Selecting from films that contain chlorine by surface energy

The task is to find, among 15 films that contain chlorine, one whose surface energy is 0.223 J/m² within 0.010 J/m². Calculations use PET-OMat-S+D3(BJ) in UPET, one crystal at a time.

Candidates and their mean nearest-neighbour distance, known from earlier calculations:

```
candidate	crystal structure	film	mean nearest-neighbour distance (Å)
BaCl2(010)	Pnma	9.3 Å	3.0478
TiBrCl(100)	P4/nmm	11.5 Å	2.5851
RbKCl2(11-20)	R-3m	6.8 Å	3.1432
LiAg3Cl4(100)	C2/m	12.8 Å	2.5667
K4NaCl5(100)	C2/m	6.4 Å	2.8674
ZnCl2(100)	Pna2_1	9.6 Å	2.2162
CsTlICl(110)	P4mm	3.4 Å	3.1647
K5BrCl4(11-20)	R-3m	9.1 Å	3.0792
Rb2ICl(110)	P4/mmm	8.8 Å	3.4752
RbCl(001)	rock salt	16.3 Å	3.2895
K3Na2Cl5(100)	Immm	8.3 Å	2.8298
KCl(110)	rock salt	8.8 Å	3.0644
Hg2P3Cl(001)	C2/c	7.5 Å	2.3890
LaCl3(0001)	P6_3/m	6.6 Å	2.7907
CuCl(110)	zinc blende	9.4 Å	2.2590
```

Guide for films that contain chlorine, from earlier results: a larger mean nearest-neighbour distance mostly comes with a lower surface energy. Calculated first, TiBrCl(100) has a surface energy of 0.342 J/m². Too high. Next comes K4NaCl5(100), with a larger mean nearest-neighbour distance of 2.8674 Å, giving 0.559 J/m². The result for K4NaCl5(100) moved away from the target, against the rule of thumb. Mean nearest-neighbour distance is not all that counts. The search goes on. As the value is too high, the next candidate should have a larger mean nearest-neighbour distance. For Rb2ICl(110), with 3.4752 Å, the calculation gives 0.222 J/m². This is the crystal the search was for, and no further candidate is checked.